### Strain along [11-20] under uniaxial stress as a handle on the uniaxial stress of InBSbN (R3m)

Which strain along [11-20] under uniaxial stress gives InBSbN (R3m) a uniaxial stress of 2.04 GPa, within 0.20 GPa? Calculations with PBEsol in the unnamed code will tell us. Before guessing, remember that the setting can only be -1.5, -0.75, +0.75 and +1.5 %, because those are the runs we are able to do.

At -1.5 %, the first calculation comes out at -2.30 GPa. So far the result is too low. We know that more stretching needs more tensile stress. That points us to -0.75 %, which comes out at -1.12 GPa. A straight line through the last two runs hits the target at about +1.26 %. The nearest available setting is +1.5 %, and there we get 2.14 GPa. Close enough to 2.04 GPa, and the search ends after three runs.